Searching among crystals of space group Cmmm for a crystal with a chosen maximum zone-centre phonon frequency without LO shift

Among 12 crystals of space group Cmmm, one with a maximum zone-centre phonon frequency without LO shift of 264.37 cm⁻¹ within 7.00 cm⁻¹ is sought. The calculations use PET-OMat-S in UPET, one candidate at a time.

Each candidate comes with a known mean atomic mass, listed here.

| candidate | mean atomic mass (u) |
|---|---|
| MnNi9Pt2 | 81.1 |
| ZrSnS4 | 56.4 |
| TiCoNi2Si8 | 37.4 |
| CdCo6Hg2Si3 | 79.3 |
| NbMn | 73.9 |
| AlMo | 61.5 |
| Al4CuRh | 45.7 |
| Ni3Ag2Ru5 | 89.7 |
| Ta2NiO6 | 57.4 |
| TaNbMo2 | 116.4 |
| TaNb | 136.9 |
| Mn6AlGa | 53.3 |

For crystals of space group Cmmm, earlier results indicate that maximum zone-centre phonon frequency without LO shift mostly falls where mean atomic mass is higher. The search uses this to pick candidates. For the first candidate, TaNb, the maximum zone-centre phonon frequency without LO shift comes out at 160.05 cm⁻¹. Too low. Next is TaNbMo2, whose mean atomic mass of 116.4 u is lower, with a result of 223.64 cm⁻¹. The value lies below the target. A candidate with a lower mean atomic mass is needed. Ni3Ag2Ru5, at 89.7 u, gives 237.70 cm⁻¹. Next, TiCoNi2Si8 is chosen, since its mean atomic mass of 37.4 u lies nearest to the 39.1 u given by a straight line through the last two results. It gives 398.64 cm⁻¹. From the last two results, a straight line points to a mean atomic mass of about 81.0 u. Closest to that is MnNi9Pt2, with 81.1 u, which gives 264.45 cm⁻¹. Being within the tolerance, this crystal concludes the search.